### Finding the pressure that gives TaNb2VO10 (Pm) a chosen lattice parameter a

The aim is a lattice parameter a of 3.776 Å for TaNb2VO10 (Pm), within 0.005 Å, and the setting to vary is the pressure. Each run is a PBE calculation in VASP 6.6.1. My calculations are limited to the following settings: 0, 1.5, 3, 4.5 and 6 GPa.

I begin at 0 GPa, which gives 3.856 Å. Since the value is too high and pressure usually shortens the lattice parameters, I shift to 1.5 GPa. The result there is 3.841 Å. That moved in the right direction, though not far enough. The next run is at 3 GPa, further on, and gives 3.825 Å. A linear estimate based on the last two runs points to about 7.6 GPa. At 6 GPa, the nearest available setting, the result is 3.767 Å. Since the results at 3 GPa and 6 GPa bracket the target, the next run is at 4.5 GPa, between them. This gives 3.793 Å. I end the search without a match. Settings 4.5 GPa and 6 GPa bracket 3.776 Å, yet both miss it by more than the tolerance. I report 6 GPa, the closer one, with 3.767 Å, and note that linear interpolation puts the target near 5.5 GPa.

Here I summarise all of the runs above, keeping the order in which I made them.

```
pressure (GPa)  a (Å)
0               3.856
1.5             3.841
3               3.825
6               3.767
4.5             3.793
```